**A wanted uniaxial stress for Ba4Ta2O9 (P6_3/m), reached by changing the strain along [1-100] under uniaxial stress**

At which strain along [1-100] under uniaxial stress does the uniaxial stress of Ba4Ta2O9 (P6_3/m) come to 1.48 GPa? The tolerance is 0.20 GPa. Runs are done with SevenNet-l3i5 in SevenNet 0.13.0. Calculations can be done for -2.4, -1.2, +1.2 and +2.4 % and for no other settings.

The first run is at −2.4 %. It gives −2.31 GPa.

More stretching needs more tensile stress. The value so far is too low. So −1.2 % is tried next. It gives −1.15 GPa.

A straight line through the last two runs reaches the target at about +1.5 %. The nearest available setting is +1.2 %. It gives 1.06 GPa.

The change was in the right direction. A further step to +2.4 % gives 2.08 GPa.

Result: no available setting fits. The target of 1.48 GPa falls between +1.2 % and +2.4 %. Neither result is within the tolerance. Best result: +1.2 %, with 1.06 GPa. A straight line between the two would hit the target near +1.7 %.